### Searching crystals that contain yttrium for a target minimum direct gap

The candidates are 12 crystals that contain yttrium, and the target is a minimum direct gap of 0.925 eV, within 0.200 eV. Calculations with r2SCAN in VASP 6.6.1 treat them one at a time.

The following table collects the formation energy of each candidate from earlier calculations.

```
candidate	structure	formation energy (eV/atom)
YNbO4	P2/c	-3.522
LuYO3	R-3c	-3.724
Y2Si2O7	Fd-3m	-3.407
Y2SiSnO7	Cm	-3.110
Y6ScInN8	P2/m	-1.769
YScBN3	C2/m	-1.438
Cs2Y2S3O	Pm	-2.297
YGa2InN4	I-4	-0.731
YOF	R-3m	-4.262
YAlO3	P6_3/mmc	-3.589
YInS2	R3m	-1.622
Y3AlInN5	R3m	-1.366
```

Earlier results for crystals that contain yttrium show that those with a higher formation energy mostly have a smaller minimum direct gap, and this guides the choice of candidates. YOF comes first and gives 5.498 eV. This is too high, so a crystal with a higher formation energy is next: YScBN3, with −1.438 eV/atom. It gives 1.055 eV. This is the crystal sought, and the search ends.